## Locating a wanted band gap among crystals that contain nitrogen

Among 8 crystals that contain nitrogen, the aim is to find a crystal with a band gap of 2.162 eV, within 0.050 eV. The calculations use r2SCAN in the unnamed code and treat one candidate at a time. Structural relaxation had been done earlier, with PBEsol.

The candidates are listed below together with their known mean atomic masses.

```
candidate   structure  mean atomic mass (u)
In4B2Sb5N        P3m1                 91.98
Sc2Al3GaN6       C2/m                 27.05
YSc2N3          P-3m1                 36.81
Sn2CN4             Pm                 43.64
Zr2Nb3C2N3         Cm                 52.72
YGa2InN4         P3m1                 49.90
Hf3CrN4          C2/m                 80.44
Cr2MoCN2         Amm2                 39.99
```

Since earlier results for crystals that contain nitrogen show that those with a higher mean atomic mass mostly have a smaller band gap, the mean atomic mass of each candidate offered a guide to where its band gap would lie.

For the first candidate, YSc2N3, the calculated band gap is 0.301 eV. The result lies below the target. The next candidate therefore has a lower mean atomic mass: Sc2Al3GaN6, at 27.05 u, which gives 2.177 eV. The search ends here, as this crystal is the one that was looked for.